We need the biaxial strain in the (0001) plane that brings the volume per atom of NbWSe3S (P3m1) to 20.2 Å³, within 0.1 Å³. Runs are made with PBE+D3(BJ) in VASP. The calculations cover 0, +1, +2 and +3 %. No other settings are available.

We begin at 0 % and get 19.8 Å³. The last result was too low. The next step follows because stretching a crystal usually gives it more volume. It is +2 %, which gives 20.5 Å³. A straight line through the last two runs reaches the target at about +1.1 %. The nearest available setting is +1 %. It gives 20.2 Å³. That meets the target of 20.2 Å³ within the tolerance. No further runs are needed.